# Screening crystals that contain scandium for a target longitudinal speed of sound

MACE-MPA-0 calculations in MACE 0.3.16, done one candidate at a time, are used to find which of 9 crystals that contain scandium has a longitudinal speed of sound within 0.1 km/s of 4.4 km/s. The table gives the known mean atomic mass of every candidate.

```
candidate   structure  mean atomic mass (u)
ScAlIn2N4        P2/m                  44.7
Sc2CdO4        spinel                  38.0
Sc2AlN3          C2/m                  26.5
ScHf2NbO8        Cmm2                  51.9
ScTaFe           Fmmm                  93.9
LuScAl2O6      P4/mmm                  37.0
Sc3Ga2InN6         Cm                  39.4
ScVAl2           Pmmm                  37.5
Y2Sc2InN5          P1                  45.3
```

For crystals that contain scandium, earlier results suggest that the longitudinal speed of sound is mostly lower where the mean atomic mass is higher. We use this as a guide.

Starting with Sc3Ga2InN6, we obtain 7.5 km/s.

Since the result is above the target, the next candidate should have a higher mean atomic mass. We choose ScTaFe (93.9 u), which gives 4.4 km/s.

The target is met by ScTaFe, at 4.4 km/s.